# Searching crystals that contain lead for a given maximum zone-centre phonon frequency without LO shift

The maximum zone-centre phonon frequency without LO shift is to be 236.11 cm⁻¹, within 30.00 cm⁻¹, for one of 10 crystals that contain lead. Candidates are calculated singly with PBE, using Quantum ESPRESSO 7.5.

We begin with the bulk modulus of each candidate, known from earlier calculations.

```
candidate                  bulk modulus (GPa)
Sr2TiPbO6 (Fm-3m)                      138.20
CaPb3 (Cu3Au type)                      37.93
HfTiPb2O6 (Fm-3m)                      167.96
Si5PbC6 (P31m)                         188.05
AgPb (CsCl type)                        53.93
PbF2 (fluorite)                         67.80
CdPb2As2 (Cmc2_1)                       36.56
LiPbI3 (cubic perovskite)               15.02
Li4PbSe2I2 (P4/mmm)                     23.30
Ba2ZrPbO6 (P4/mmm)                     127.52
```

For crystals that contain lead, earlier results show the maximum zone-centre phonon frequency without LO shift is mostly higher where the bulk modulus is higher. That points the way.

Candidate 1 is CaPb3, with a maximum zone-centre phonon frequency without LO shift of 143.36 cm⁻¹.

Too low. We therefore take AgPb, whose bulk modulus is higher (53.93 GPa), and obtain 74.78 cm⁻¹.

Contrary to the rule of thumb, AgPb took the result further from the target. The bulk modulus alone does not decide the matter, and we go on. Since the value falls short of the target, we choose a higher bulk modulus: PbF2 (67.80 GPa), which gives 238.74 cm⁻¹.

We have found the crystal matching 236.11 cm⁻¹, after three runs.